The work function of NbTe2 (single layer) is to be brought to 5.07 eV (tolerance 0.01 eV) by varying the biaxial strain in its plane. Each run uses PBE in GPAW. The calculations can be done at -1.2, 0, +1.2 and +2.4 % and at no other settings.

The first calculation, at −1.2 %, yields 4.98 eV.

The starting setting was the end of the available range, and its value was too low. The search can move in one direction only. Next: +1.2 %, giving 5.07 eV. That meets the target 5.07 eV within tolerance. Search stopped after two runs.